Using PBEsol in GPAW, I vary the biaxial strain in the (001) plane until the mean nearest-neighbour distance of CsCu2Cl3 (Cmcm) is 2.499 Å to within 0.001 Å. Runs are possible at -0.8, 0, +0.8 and +1.6 % and at no other setting.

Run 1 at 0 %: 2.491 Å.

Result is too low. From physics, stretching a crystal usually moves its atoms apart. Next I ran +1.6 %, and it gave 2.499 Å.

This is within tolerance, so the search ends after two runs.